A crystal with a mean nearest-neighbour distance of 2.11 Å, within 0.02 Å, was searched for among 10 crystals of space group Pa-3. To this end, the mean nearest-neighbour distance was computed with MACE, using MACE-MPA-0, for one candidate at a time.

The candidates are listed below together with their known mean atomic mass.

| candidate | mean atomic mass (u) |
|---|---|
| VS2 | 38 |
| HfO2 | 70 |
| PdAs2 | 85 |
| ZrTe2 | 115 |
| GaHO2 | 26 |
| PtAs2 | 115 |
| NbO2 | 42 |
| MoP2 | 53 |
| NiAs2 | 70 |
| PbO2 | 80 |

The choice of the next candidate was based on earlier results for crystals of space group Pa-3, according to which a higher mean atomic mass is mostly accompanied by a larger mean nearest-neighbour distance. The first candidate was GaHO2, for which a mean nearest-neighbour distance of 1.41 Å was obtained. Since the value fell short of the target, PbO2, with a higher mean atomic mass of 80 u, was calculated next, yielding 2.23 Å. Since the value exceeded the target, HfO2, with a lower mean atomic mass of 70 u, was calculated next, yielding 2.11 Å. This crystal matches the target of 2.11 Å within the tolerance and was accordingly taken as the result of the search.